MnZn4S5 (P3m1): adjusting biaxial strain in the (11-20) plane to reach a given band gap

At what biaxial strain in the (11-20) plane does the band gap of MnZn4S5 (P3m1) reach 0.316 eV, within 0.008 eV? We answer this with PBE calculations in GPAW. Calculations can only be run at the following settings: -2.4, -1.6, -0.8 and 0 %.

Starting at 0 %, we obtain 0.379 eV. Starting from an extreme setting gave a value above the target. That leaves only the settings on one side, and −0.8 % comes next, at 0.320 eV. That falls within the tolerance, which ends the search after two runs.